The task: find the pressure that gives HfO2 (P4_2/nmc) a density of 10.95 g/cm³, within 0.03 g/cm³. We use PBE in CP2K. The available runs use 0, 2.5, 5, 7.5 and 10 GPa, and nothing lies in between.

Starting at 0 GPa, we find 10.46 g/cm³. At this point the value is too low. The next run uses 5 GPa, because pressure raises the density, and it gives 10.74 g/cm³. The direction is right, the step too small. At 7.5 GPa, further along, we obtain 10.87 g/cm³. Drawing a straight line through the last two results, we expect the target at about 9.0 GPa. The closest setting we can use is 10 GPa, which yields 11.00 g/cm³. The search ends without a setting that fits. The results for the neighbours 7.5 GPa and 10 GPa enclose the target of 10.95 g/cm³, but each misses it by more than the tolerance. The best available choice is 10 GPa, which gives 11.00 g/cm³, while a straight line between the two points reaches 10.95 g/cm³ at about 9.0 GPa.

The table below lists every run described above, in the order in which we make them.

| pressure (GPa) | density (g/cm³) |
|---|---|
| 0 | 10.46 |
| 5 | 10.74 |
| 7.5 | 10.87 |
| 10 | 11.00 |